The question is which of 14 crystals of space group Pm reaches a band gap of 3.864 eV, to within 0.200 eV. Each candidate is calculated in turn using PBE in CP2K 2026.2.

The mean atomic mass is already known for each candidate and is listed in the table below.

\begin{tabular}{lr}
\hline
candidate & mean atomic mass (u) \\
\hline
ZnAl2GeN4 & 31.0 \\
Ti2Ni2Si3Ge & 46.3 \\
Ni3Ag3Sn2 & 92.1 \\
PtGe3Te2SeS & 97.4 \\
Ga3In4BN8 & 49.5 \\
Cd3Ni2Pt2Sn3 & 120.1 \\
Al5GaSb4AsP & 66.5 \\
Ti3SiO8 & 25.0 \\
LaLuY2O6 & 58.8 \\
YAl3O6 & 26.6 \\
ScAl7N8 & 21.6 \\
ScAlGa2N4 & 33.4 \\
HfTi3O8 & 37.5 \\
NiCu3Ag2Sn2 & 87.8 \\
\hline
\end{tabular}

Among crystals of space group Pm, a higher mean atomic mass has mostly come with a smaller band gap in earlier results. The search used this to decide which candidate to try. We start with PtGe3Te2SeS, which gives a band gap of 0.000 eV. The result is below the target, so we choose a crystal with a lower mean atomic mass, namely ScAl7N8 (21.6 u). It gives 3.829 eV. The search stopped here, since this crystal gives the required value within the tolerance.